Effect of strain along [001] under uniaxial stress on the mean nearest-neighbour distance of SiGeO4 (Cmmm)

Target: a mean nearest-neighbour distance of 1.805 Å for SiGeO4 (Cmmm), within 0.001 Å. Setting varied: strain along [001] under uniaxial stress. Method: PBEsol in VASP. Values are available at -2.4, -1.2, 0, +1.2 and +2.4 %. Other settings have no entries.

The search begins at 0 %, with a result of 1.809 Å.

The last value was too high. It is known that stretching a crystal usually moves its atoms apart. The next run therefore uses -2.4 %, and the result is 1.801 Å.

Drawing a straight line through the last two results puts the target near -1.2 %. The closest setting we can use is -1.2 %. The result is 1.805 Å.

This is within the tolerance. The search ends here.